Which biaxial strain in the (100) plane gives FeNi (P4/mmm) a density of 8.452 g/cm³, within 0.030 g/cm³? Runs with PBEsol in VASP are used to find it. Runs are available only at -1.5, 0, +1.5 and +3 %.

The first setting is 0 %. It gives 8.842 g/cm³. So far the result is too high. Because stretching a crystal usually lowers its density, the search moved to +1.5 %. That run gave 8.649 g/cm³. A straight line through the last two results meets the target near +3.0 %. The run at +3 % gives 8.454 g/cm³. The search finished after three runs. The last result is within the tolerance.